We look for the strain along [001] under uniaxial stress at which the transverse strain of Mg3AsP (Cmme) reaches 0.492 %, within 0.060 %, and answer this with PBEsol calculations in VASP 6.6.1. We restrict the search to -2.4, -1.2, +1.2 and +2.4 %, since the setup allows runs at these settings only.

The first run, at +2.4 %, gives −0.550 %. The last run leaves the value too low. It is known that a crystal that is stretched in one direction usually shrinks across it. Accordingly, the next run takes +1.2 %, giving −0.281 %. By a linear estimate, the target lies at about −2.2 %. The run at −2.4 %, the nearest available setting, gives 0.600 %. The next run, at −1.2 %, lies between −2.4 % and +1.2 %, whose results enclose the target. It gives 0.294 %. Between −2.4 % and −1.2 %, which sit next to each other among the available settings, the result crosses 0.492 % without either run landing within the tolerance. The search reports −2.4 % as the closest, at 0.600 %. Linear interpolation gives about −2.0 %.

We list the runs from this report in the table below, keeping the order in which they were made.

```
strain (%)  transverse strain (%)
2.4                        −0.550
1.2                        −0.281
−2.4                        0.600
−1.2                        0.294
```